Finding the pressure that gives ZrHfSe2O2 (Pmm2) a chosen band gap

For ZrHfSe2O2 (Pmm2) we are looking for the pressure that gives a band gap of 1.74 eV, with a tolerance of 0.01 eV. The calculations use HSE06@PBE in GPAW. The crystal structures were relaxed beforehand with PBEsol, and these calculations start from those structures. The settings we can run are 0, 2.5, 5 and 10 GPa, and those are the only ones available to us.

The first run is at 0 GPa, and it gives 1.82 eV. Starting at the edge of the available settings gave a value above what we want. Nothing lies past that edge, so the search can only continue inward, with 2.5 GPa. That run gives 1.80 eV. A straight line through the two most recent points crosses the target at about 10.0 GPa. Running at the nearest setting, 10 GPa, gives 1.73 eV. Close enough, so no further runs are needed.

For reference, the table collects all of those runs in sequence.

| pressure (GPa) | band gap (eV) |
|---|---|
| 0 | 1.82 |
| 2.5 | 1.80 |
| 10 | 1.73 |